Among 13 films that contain magnesium, we look for a surface energy of 1.714 J/m². A deviation of up to 0.080 J/m² is accepted. Candidates are calculated one by one with r2SCAN, using the unnamed plane-wave code.

Here is the mean nearest-neighbour distance for each candidate, taken from earlier calculations.

| candidate | crystal structure | film | mean nearest-neighbour distance (Å) |
|---|---|---|---|
| Mg3Zn2O5(100) | C2/m | 17.3 Å | 2.03 |
| MgB2(10-11) | P6/mmm | 6.3 Å | 1.91 |
| MgSc2GeO6(010) | P2_1/c | 5.3 Å | 1.89 |
| MgHgTe2(11-20) | R3m | 9.2 Å | 2.76 |
| MgZnSe2(11-20) | R3m | 8.3 Å | 2.44 |
| Mg2ZnO3(001) | Immm | 9.1 Å | 2.03 |
| Mg2SnO4(100) | Pbam | 13.0 Å | 1.99 |
| MgZn4S5(11-20) | R3m | 7.8 Å | 2.29 |
| MgSiO3(001) | C2/m | 11.1 Å | 1.69 |
| La2MgMnO6(11-20) | R-3 | 11.0 Å | 1.99 |
| Mg2Si(311) | antifluorite | 5.7 Å | 2.53 |
| Mg2ZnCdSe4(100) | I-42m | 11.8 Å | 2.45 |
| Ba2MgAs2(100) | Cmc2_1 | 9.1 Å | 2.85 |

Earlier results for films that contain magnesium show that a larger mean nearest-neighbour distance mostly goes with a lower surface energy. This guides the choice. First candidate: Mg2ZnCdSe4(100). Result: 1.135 J/m². Below the target. Next candidate: MgZn4S5(11-20), with a smaller mean nearest-neighbour distance of 2.29 Å. Result: 0.531 J/m². The result for MgZn4S5(11-20) moved away from the target. This goes against the rule of thumb. So mean nearest-neighbour distance is not all that counts. The search goes on. Since the result is too low, we choose a crystal with a smaller mean nearest-neighbour distance. This is MgSiO3(001), at 1.69 Å. Its result is 1.696 J/m². This crystal meets the target of 1.714 J/m². The search ends after three runs.